Finding the biaxial strain in the (0001) plane that gives MgZnO2 (P3m1) a target elastic constant C12

Using Quantum ESPRESSO with PBEsol, we search for the biaxial strain in the (0001) plane at which MgZnO2 (P3m1) has an elastic constant C12 of 117.81 GPa, to within 0.70 GPa. Runs can be done at -1.5, -0.75, 0, +0.75 and +1.5 %, but not at any setting in between or beyond.

The search begins at 0 %, with a result of 113.76 GPa. We are below the target, and with only one run we cannot say which way to go. Trying -0.75 % gives 117.49 GPa. This result is close enough, so no further runs are needed.